The question is at which biaxial strain in the (001) plane the volume per atom of YSc2AlN4 (I-4m2) reaches 11.947 Å³, within 0.020 Å³. Calculations with PET-OMat-S in UPET answer it. Only the settings -1.5, -0.75, 0, +0.75 and +1.5 % are available for runs.

Run 1: 0 %. Result: 11.821 Å³. The last result was too low. It follows from physics that stretching a crystal usually gives it more volume. The search accordingly proceeds to +1.5 %. The run gives 12.071 Å³. A straight line through the last two runs reaches the target at about +0.76 %. The nearest available setting is +0.75 %. It gives 11.945 Å³. This value is within the tolerance around the target of 11.947 Å³. The search is complete after three runs.

The table that follows records each run of the procedure above in its order of execution.

| strain (%) | volume per atom (Å³) |
|---|---|
| 0 | 11.821 |
| 1.5 | 12.071 |
| 0.75 | 11.945 |